In this part I wanted to find out at which share of Te replaced by Se the volume per atom of Te (P3_221) reaches 25.47 Å³, within 0.30 Å³. To answer this I ran calculations with PBEsol in VASP 6.6.1. Runs were possible only at 0, 16.7, 66.7, 83.3 and 100 %, so I had to choose from these values.

The first calculation was at 16.7 %, and the result was 30.58 Å³.

The value was above the target, but with only one run I did not know in which direction to change the setting. I therefore tried 83.3 % next and got 25.33 Å³.

Because this result is within the tolerance of the target, I did not need any further runs.